The question here concerns Ge2SnN4 (Pm): for what share of Ge replaced by Si is its transverse speed of sound equal to 3.218 km/s, within 0.050 km/s? I address it with PET-MAD-S 1.6, as implemented in UPET. The available data are limited to the settings 0, 25, 50, 75 and 100 %.

A first calculation at 50 % yields 3.650 km/s. That is too high, but from one point alone I cannot tell which direction lowers it. I therefore tried 100 % and obtained 4.198 km/s. From the last two runs, a linear estimate puts the target at roughly 11 %. At 0 %, the nearest available setting, the result is 3.242 km/s. With this result inside the tolerance, no further runs are needed. The search took three runs.